# Searching crystals that contain chromium for a target density

Among 10 crystals that contain chromium, we seek one whose density is 8.3 g/cm³, within 0.1 g/cm³. Calculations with LDA in Quantum ESPRESSO check the candidates one at a time. One property is known from the start: the mean atomic mass. The table lists it for every candidate.

| candidate | mean atomic mass (u) |
|---|---|
| Cr2Cu6BrClO8 (P4mm) | 40.48 |
| Ti3Cr3S (Cm) | 47.38 |
| Cr2Ag6BrClO8 (P4mm) | 55.25 |
| Cr2Au6BrClO8 (P4mm) | 84.95 |
| Mn2CrGaN (P4/mmm) | 49.12 |
| CrP (NiAs type) | 41.48 |
| Cr3MoN2 (Imm2) | 46.66 |
| CrNiO4 (Cmcm) | 29.11 |
| Ta2CrRuN2 (P4mm) | 90.50 |
| Cr3Ag3Te3SeS2 (Cm) | 83.79 |

Earlier results for crystals that contain chromium show a pattern. Those with a higher mean atomic mass mostly have a higher density. This guides the choice of the next candidate.

The first candidate is Mn2CrGaN. Its density comes out at 8.0 g/cm³. That is too low. So the next crystal should have a higher mean atomic mass. We pick Cr2Ag6BrClO8, with 55.25 u. It gives 6.2 g/cm³. This goes the wrong way. Cr2Ag6BrClO8 did not follow the trend, which shows that the mean atomic mass alone does not decide. We continue. To bring the value up, we need a higher mean atomic mass. Cr3Ag3Te3SeS2 has 83.79 u and gives 6.8 g/cm³. Too low. Ta2CrRuN2 has a higher mean atomic mass, namely 90.50 u, so it comes next. It gives 13.6 g/cm³. Fitting a straight line to the last two results gives a mean atomic mass of about 85.27 u. So Cr2Au6BrClO8 is next, at 84.95 u. Its result is 8.3 g/cm³. This crystal is the one that was sought, and the search stops.